Using Quantum ESPRESSO 7.5 with r2SCAN, we look for the pressure at which the band gap of MgZn3O4 (Pm) comes to 1.758 eV, to within 0.007 eV. All crystal structures had been relaxed with PBE before these calculations. At settings other than 0, 2, 4, 6 and 8 GPa, no runs can be done.

First run: 0 GPa, giving 1.742 eV. A first run at the outermost setting fell short, giving a value that was too low. Settings on the opposite side are all that remain. At 4 GPa, the result is 1.810 eV. Between 0 GPa and 4 GPa the target is crossed. A run at 2 GPa, in between, gives 1.777 eV. Between 0 GPa and 2 GPa lies the target, 1.758 eV, but neither of these neighbouring settings comes within the tolerance. 0 GPa gives the closest result, 1.742 eV. Interpolating linearly between the two results gives an estimate of about 0.9 GPa.

Below, the runs appear in the sequence in which they were carried out.

| pressure (GPa) | band gap (eV) |
|---|---|
| 0 | 1.742 |
| 4 | 1.810 |
| 2 | 1.777 |